# Biaxial strain in the (001) plane as a route to a target density in Ti3CN2 (C2/m)

Calculations with PET-OMat-S in UPET are used to find at which biaxial strain in the (001) plane the density of Ti3CN2 (C2/m) comes to 5.256 g/cm³, within 0.010 g/cm³. Runs could be performed at -3, -2, -1 and 0 % and at no other settings.

The first run, at −3 %, gives 5.406 g/cm³. The value so far was too high. Since stretching a crystal usually lowers its density, the next run moved to −1 %, which gave 5.258 g/cm³. The result falls within the tolerance, which concluded the search.